### Finding a crystal of a chosen effective electron mass among crystals that contain zirconium

A search is made among 11 crystals that contain zirconium for an effective electron mass of 0.4 mₑ, within 0.1 mₑ. One candidate at a time is calculated, with PBE in CP2K. Values of band gap from earlier calculations are given for each candidate in the table below.

| candidate | structure | band gap (eV) |
|---|---|---|
| ZrHfTi2O8 | P2/m | 1.529 |
| ZrTiGe2O6 | R3m | 2.441 |
| ZrSi2GeO8 | P3 | 4.343 |
| ZrHf2SnO8 | P1 | 3.380 |
| Zr3N4 | I-43d | 1.491 |
| Sr2ZrHfO6 | P4/mbm | 3.820 |
| ZrZn2Cu4GeS8 | Amm2 | 0.388 |
| ZrSiSn2O8 | Cm | 3.055 |
| Li2ZrO3 | C2/c | 3.927 |
| ZrHfTi2S8 | Pm | 0.641 |
| ZrTeO4 | Cmmm | 1.335 |

Previous results for crystals that contain zirconium indicate that a larger band gap mostly comes with a larger effective electron mass. Candidates were chosen with this in mind. A first calculation, for ZrZn2Cu4GeS8, gives 0.2 mₑ. To bring the result up, ZrTeO4 is calculated next, with a larger band gap of 1.335 eV. It gives 0.4 mₑ. With this, a crystal matching the target of 0.4 mₑ is identified. The search ends here.